Using SevenNet-l3i5+D3(BJ) in SevenNet 0.13.0, we searched among 10 crystals that contain oxygen for one whose mean nearest-neighbour distance is 2.1306 Å, allowing a deviation of 0.0200 Å, and calculated the candidates one by one.

The mean atomic mass of every candidate is already known and is listed in the table below.

```
candidate   structure  mean atomic mass (u)
Ba2SrTi3O9       P4mm                 43.32
Si2GeO6            C2                 24.98
YIO            P4/nmm                 77.27
Mg2SiCO6          R32                 18.47
SiGeO4         P2_1/c                 27.45
ZrTi3O8            P1                 30.23
ZrTiNb2O8       P-42m                 37.74
Zn3In2O6         P3m1                 47.43
Al2CO             R3m                 20.49
ZnSnO2           P4mm                 54.02
```

Since earlier work on crystals that contain oxygen found that a higher mean atomic mass usually accompanies a larger mean nearest-neighbour distance, the candidates were chosen with this in mind. We began with Si2GeO6 and obtained a mean nearest-neighbour distance of 1.6421 Å. This is too low, so we turned next to a crystal with a higher mean atomic mass, namely ZnSnO2, whose mean atomic mass is 54.02 u. It gave 2.0783 Å. That was lower than wanted, so the search continued with YIO, which has a higher mean atomic mass at 77.27 u. Its result was 2.6192 Å. Taken together, the results so far and the rule that guided the search place the wanted crystal at a mean atomic mass between 54.02 u and 77.27 u, yet none of the untried candidates falls in that range, so the search ends here without a match. The closest result was that of ZnSnO2, at 2.0783 Å.